### On the share of Te replaced by Se needed for a given formation energy in Sb2AsTe2 (C2/m)

At which share of Te replaced by Se does the formation energy of Sb2AsTe2 (C2/m) reach -0.051 eV/atom, within 0.007 eV/atom? Calculations with r2SCAN+D3(BJ) in VASP answer this. Runs could be performed at 0, 25, 50, 75 and 100 % and at no other settings.

The search begins at 25 %, which gives -0.078 eV/atom. This is too low, and one run does not show which way to go, so a second run is made at 0 %. It gives -0.050 eV/atom. This meets the target: at 0 % the value is -0.050 eV/atom, after two runs in all. For exactly -0.051 eV/atom, interpolation between the runs suggests about 0.9 %.